On the share of Si replaced by Ge required for a given density of CoSi2 (fluorite)

To find the share of Si replaced by Ge at which CoSi2 (fluorite) has a density of 7.22 g/cm³ (within 0.10 g/cm³), I ran a series of PBEsol calculations in VASP. Runs are possible at 0, 25, 50, 75 and 100 % and at no other settings.

At 50 %, the calculation gives 6.55 g/cm³. Because the result is too low and the trend is not yet known, I ran a second calculation at 0 %. The result was 5.10 g/cm³. Linearly, the target would be reached at about 73 %. The nearest setting available is 75 %, and it yields 7.18 g/cm³. With the result inside the tolerance, the search stops at this point.

For completeness, the runs are listed here in the order in which they were done.

```
share replaced (%),density (g/cm³)
50,6.55
0,5.10
75,7.18
```